Goal: among 9 crystals of space group P6/mmm, find one whose elastic constant C13 is 57 GPa, allowing 2 GPa either way. We run PET-OMAD-S in UPET for one candidate at a time. The table below lists the formation energy for each candidate, as found in earlier calculations.

```
candidate,formation energy (eV/atom)
LaZn3Si2,-0.209
SrGa2Au3,-0.479
YB2,-0.629
LaIn3Si2,0.022
AuC6,0.422
KYCu10,0.044
KYAg10,-0.021
Mg3ScB8,-0.316
KYAu10,-0.253
```

Among crystals of space group P6/mmm, a higher formation energy has mostly gone together with a lower elastic constant C13 in earlier results, which helps guide the choice here.

1. First up is AuC6, with an elastic constant C13 of 18 GPa.
2. Since that falls short, we go for a lower formation energy. KYAg10, with a formation energy of -0.021 eV/atom, gives 57 GPa.

So this crystal matches within the tolerance, and the search stops here.